Finding the biaxial strain in the (001) plane at which Mn2SnS4 (Cmmm) reaches a target maximum atomic spin moment

The question: at which biaxial strain in the (001) plane does the maximum atomic spin moment of Mn2SnS4 (Cmmm) reach 4.282 μB, within 0.006 μB? We answer it with WC calculations in SIESTA 5.4.2. Geometry: relaxed with PBEsol before the calculations shown here. The setting is limited to a fixed set. It can take -2.4, -1.2, 0, +1.2 and +2.4 %, and nothing in between.

At -1.2 %, the first run gives 4.215 μB. That is below the target. A single run cannot tell the direction, so we also try -2.4 %. It gives 4.179 μB.

A straight line through the last two runs reaches the target at about +1.0 %. The nearest available setting is +1.2 %. It gives 4.279 μB. The tolerance is met, and no further run is needed.